Goal: find, among 10 crystals that contain nitrogen, a crystal whose transverse speed of sound is within 0.08 km/s of 4.36 km/s. The transverse speed of sound of each candidate is calculated separately with PET-OMat-S in UPET 0.3.1. The mean atomic mass of each candidate is already known and listed below.

| candidate | structure | mean atomic mass (u) |
|---|---|---|
| Ti5SnN6 | C2/m | 36.8 |
| Si3Ge3N8 | C2 | 29.6 |
| Ti8CN7 | Cmmm | 30.8 |
| Ti2PN | R-3m | 35.2 |
| Y2Al4GaInN8 | C2/m | 36.4 |
| LuScC3N6 | Cm | 30.9 |
| HfGeSn2N4 | Cm | 68.1 |
| Ga3In4N7 | R3m | 54.7 |
| Y2Sc4AlN7 | R3m | 34.5 |
| Zr6CN5 | P2/m | 52.4 |

For crystals that contain nitrogen, earlier results indicate that the transverse speed of sound is mostly lower where the mean atomic mass is higher. The choice of candidates follows this trend. The search begins with Y2Sc4AlN7, which gives 5.07 km/s. Since the value is above the target, the next candidate has a higher mean atomic mass: Ti5SnN6 at 36.8 u, giving 4.21 km/s. That is too low, so a crystal with a lower mean atomic mass comes next: Ti2PN, with a mean atomic mass of 35.2 u. It gives 4.69 km/s. Too high. Next is Y2Al4GaInN8, whose mean atomic mass is higher at 36.4 u. Result: 4.40 km/s. This is the crystal the search was looking for.